### Screening crystals of space group P4/mmm by formation energy

There are 10 crystals of space group P4/mmm to choose from, and the aim is a formation energy of -2.407 eV/atom, within 0.100 eV/atom. Each candidate's formation energy is computed separately at the LDA level in GPAW.

From earlier work, the mean nearest-neighbour distance is available for each of the candidates, and is collected in the following table.

```
candidate  mean nearest-neighbour distance (Å)
Li2ClF                                   2.263
CoNiSi2                                  2.378
La2ScAlO6                                2.053
CsPbIBr2                                 3.168
NbAlRh2                                  2.601
HfZn6W                                   2.678
ZrNbN2                                   2.211
Al3Co2Ag                                 2.479
BaSrHf2O6                                2.210
Cu2ClF                                   2.214
```

Which candidate to try is decided with reference to crystals of space group P4/mmm, for which earlier work shows that a larger mean nearest-neighbour distance is mostly accompanied by a higher formation energy.

The calculation for NbAlRh2, the first candidate, yields -0.788 eV/atom.

The next candidate, BaSrHf2O6, has a smaller mean nearest-neighbour distance, namely 2.210 Å, since the last result was too high. Its value is -3.696 eV/atom.

Of the candidates not yet calculated, CoNiSi2, with a mean nearest-neighbour distance of 2.378 Å, lies nearest to the linear estimate of 2.383 Å. It gives -0.470 eV/atom.

A linear estimate places the target at a mean nearest-neighbour distance of about 2.277 Å, and the remaining candidate nearest to it is Li2ClF, whose mean nearest-neighbour distance is 2.263 Å. Its result is -2.393 eV/atom.

This crystal therefore meets the requirement, and the search is complete.